## Crystals that contain titanium with a specified density

The task is to find, among 14 crystals that contain titanium, one with a density within 0.3 g/cm³ of 11.1 g/cm³. Each candidate requires a separate PET-OMat-S calculation in UPET.

The following table gives the known mean atomic mass of all candidates.

| candidate | structure | mean atomic mass (u) |
|---|---|---|
| TiV3Cr8 | P-4m2 | 51.4 |
| Ti2CrPt | Heusler | 85.7 |
| Ti2Co3Mo3 | Amm2 | 70.0 |
| SrCaTiFeO6 | F-43m | 32.7 |
| HfTiSi2 | Pmm2 | 70.6 |
| TiAl2GaSb2As2 | Pmm2 | 70.6 |
| Ti3VSi4 | Pmmm | 38.4 |
| Ti2Ru3W | P4/mmm | 97.1 |
| ZrTi2MoO8 | C222 | 34.2 |
| Hf4TiSi2GeO16 | P-4m2 | 47.8 |
| Hf3TiNb2N6 | P-3m1 | 71.1 |
| LiTi2 | I4/mmm | 34.2 |
| TiFeCoPt | P4mm | 89.4 |
| ZrTiSi4 | P-1 | 41.9 |

The choice is guided by earlier results for crystals that contain titanium, in which a higher mean atomic mass was mostly accompanied by a higher density.

1. Calculation begins with ZrTi2MoO8, which gives 4.4 g/cm³.
2. The result falls short of the target. The next candidate has a higher mean atomic mass: Ti2CrPt (85.7 u), giving 9.7 g/cm³.
3. Too low. Next: Ti2Ru3W, with a higher mean atomic mass (97.1 u). Result: 11.0 g/cm³.

This crystal is the one sought, and the search ends after three runs.